Goal: an elastic constant C13 of 111.8 GPa, within 2.0 GPa, among 9 crystals of space group P3m1 that contain ruthenium. Method r2SCAN, program unnamed, one crystal per run.

From earlier calculations, formation energy is already available for each candidate:

| candidate | formation energy (eV/atom) |
|---|---|
| CuAgIrRu | 0.188 |
| AgPt2Ru | 0.173 |
| HfRuN | −0.550 |
| NiCuRu | 0.198 |
| AgRhRu2 | 0.195 |
| AgRh2Ru | 0.216 |
| Cu2AgRu | 0.297 |
| CuAgRu | 0.353 |
| CuPtIrRu | 0.060 |

The choice of candidates relies on earlier results for crystals of space group P3m1 that contain ruthenium, in which a higher formation energy has mostly come with a lower elastic constant C13.

The first candidate, CuPtIrRu, gives 170.9 GPa.

Above target. The next candidate, CuAgRu, has a higher formation energy of 0.353 eV/atom and returns 103.7 GPa.

Linear estimate puts the formation energy at about 0.318 eV/atom, so Cu2AgRu (0.297 eV/atom) is next. It gives 101.8 GPa.

Against the heuristic: Cu2AgRu is further from the target. Formation energy is not all that counts. Continuing. To bring the result up, AgRhRu2 is calculated next, with a lower formation energy of 0.195 eV/atom. It gives 113.2 GPa.

This is the crystal sought. Search closed.